Using SevenNet 0.13.0 and SevenNet-l3i5, we sought the strain along [001] under uniaxial stress at which the density of RbKNb2O6 (P4/mmm) comes to 4.994 g/cm³, with a tolerance of 0.005 g/cm³. The calculations are limited to -1.6, -0.8, 0, +0.8 and +1.6 %.

The run at 0 % comes first and gives 4.979 g/cm³.

With the value too low and given that stretching a crystal usually lowers its density, the search continues at -1.6 %: 5.032 g/cm³.

A straight line through the last two runs reaches the target near -0.45 %. The nearest available setting, -0.8 %, gives 5.005 g/cm³.

No available setting reaches 4.994 g/cm³ within tolerance. It lies between the results for the neighbours -0.8 % and 0 %, of which -0.8 % is closer, with 5.005 g/cm³. A straight line between them gives about -0.46 %.